# Target density for LiTaO3 (R3c) through adjustment of the biaxial strain in the (11-20) plane

We want to find the biaxial strain in the (11-20) plane at which LiTaO3 (R3c) has a density of 7.34 g/cm³, give or take 0.03 g/cm³. The runs use PBEsol in Quantum ESPRESSO. The choice is limited to -2.4, -1.2, 0, +1.2 and +2.4 %. Runs at other settings are not possible.

We start at -1.2 % and obtain 7.64 g/cm³. The result so far is too high, and stretching a crystal usually lowers its density. On that basis the search continues with 0 %, which returns 7.51 g/cm³. A linear estimate from the last two runs puts the target near +1.6 %. We run at +1.2 %, the closest setting available, and get 7.39 g/cm³. Still short of the target, though the direction is right. A run at +2.4 % gives 7.26 g/cm³. No setting reaches the target of 7.34 g/cm³ within the tolerance. The neighbouring settings +1.2 % and +2.4 % give results on either side of it, but neither is close enough. The closest is +1.2 %, with 7.39 g/cm³. A straight line between the two results reaches the target at about +1.7 %.